Among 9 crystals that contain lead, one is sought whose longitudinal speed of sound equals 3.443 km/s, to within 0.080 km/s. Candidates are calculated one after another with PBEsol, using the unnamed code. For each candidate the mean nearest-neighbour distance is known from prior calculations, as set out below.

```
candidate   structure  mean nearest-neighbour distance (Å)
GeSnPb2Se4     P4/mmm                                 2.98
Ac2ZnPb       Heusler                                 3.45
La5Pb3Br     P6_3/mcm                                 3.24
Si3Ge4Pb          R3m                                 2.43
CaTi2PbO6        P4mm                                 1.99
SnPb3O6           R-3                                 2.18
Li2HgPbTe4      I-42m                                 2.73
CdPbS2           C2/m                                 2.69
MgPbSeS        P4/mmm                                 2.83
```

For crystals that contain lead, the longitudinal speed of sound has been found in most cases to decrease as the mean nearest-neighbour distance increases, which informs the selection of the next candidate.

For GeSnPb2Se4, the first candidate, the longitudinal speed of sound is found to be 3.723 km/s. The value lies above the target. The next candidate is therefore La5Pb3Br, with a larger mean nearest-neighbour distance of 3.24 Å, and its calculation yields 3.398 km/s. The result matches the target of 3.443 km/s, so this crystal is the one sought, found after two runs.